We want the biaxial strain in the (0001) plane that brings the band gap of BaTiO3 (P6_3/mmc) to 1.72 eV, to within 0.01 eV. Calculations with PBEsol in SIESTA 5.4.2 are used to find it. All structures were first relaxed with PBE and then used as they were. Calculations are available only at the following settings: -3, -2, -1 and 0 %.

We start at -3 % and obtain 1.86 eV. With the first result too high and the first setting already at the edge of the range, there is only one direction left to search. Running -2 % next gives 1.83 eV. The last step went the right way but not far enough, so the next run is at 0 %, further on. It gives 1.72 eV. This meets the target within the tolerance, and the search is complete after three runs.

The runs from this workflow are gathered in the table below, in the order of execution.

```
strain (%)  band gap (eV)
-3                   1.86
-2                   1.83
0                    1.72
```